## Finding the biaxial strain in the (001) plane that gives YScGa4N6 (Cm) a desired minimum direct gap

For YScGa4N6 (Cm), we searched for the biaxial strain in the (001) plane that brings the minimum direct gap to 2.72 eV, allowing a deviation of 0.04 eV, using rev-vdW-DF2 as implemented in VASP. Before the calculations reported here, each structure was relaxed with PBE. Runs are available at -2.4, -1.2, 0, +1.2 and +2.4 % and at no other settings.

The first run, at 0 %, gives 2.60 eV. The result is below the target, but from one run the direction to take is unclear. A run at +1.2 % gives 2.40 eV. The linear estimate based on the last two runs is about -0.7 %. Running at -1.2 %, the nearest setting on offer, gives 2.80 eV. The search ends without a match. Settings -1.2 % and 0 % are neighbours, and their results bracket the target of 2.72 eV without either falling within the tolerance. The closest is -1.2 %, with 2.80 eV. Interpolating linearly between them puts the target at roughly -0.7 %.